Here, 11 crystals of two elements are candidates for a Debye temperature of 543.9 K, with a tolerance of 10.0 K. Their Debye temperatures are calculated singly with LDA, run in VASP, until one fits. For each candidate, the volume per atom is already known from previous calculations:

| candidate | structure | volume per atom (Å³) |
|---|---|---|
| CdO | rock salt | 12.619 |
| MgAg2 | Immm | 16.592 |
| FeCo | CsCl type | 10.546 |
| HfO2 | fluorite | 10.323 |
| CdSe | zinc blende | 27.335 |
| AlIr | CsCl type | 13.203 |
| AlH3 | R-3c | 7.773 |
| CoRh | Pmmn | 11.814 |
| InSb | zinc blende | 33.723 |
| HfIr3 | Cu3Au type | 14.894 |
| HgTe | rock salt | 26.474 |

Previous results for crystals of two elements reveal that the volume per atom and the Debye temperature tend to move in opposite directions, those with a larger volume per atom mostly having a lower Debye temperature. This helps to narrow the search.

1. The search starts with AlIr, which gives 384.4 K.
2. Too low, then. Moving to a smaller volume per atom leads to AlH3 (7.773 Å³), for which the calculation returns 915.7 K.
3. Linear estimation gives a volume per atom of about 11.573 Å³ for the target. Among the candidates left, CoRh lies nearest at 11.814 Å³, and its result is 478.2 K.
4. The target should lie near a volume per atom of 11.207 Å³, by a straight line through the last two results. FeCo has 10.546 Å³, the nearest value left. The calculation gives 499.1 K.
5. The result falls short of the target, and the search turns to a smaller volume per atom. The choice is HfO2, at 10.323 Å³, which yields 514.0 K.

The results gathered so far, read alongside the guiding rule, place the volume per atom of the sought crystal somewhere between 7.773 Å³ and 10.323 Å³. No untested candidate sits within those bounds, and so the search ends here. The closest value came from HfO2, with 514.0 K.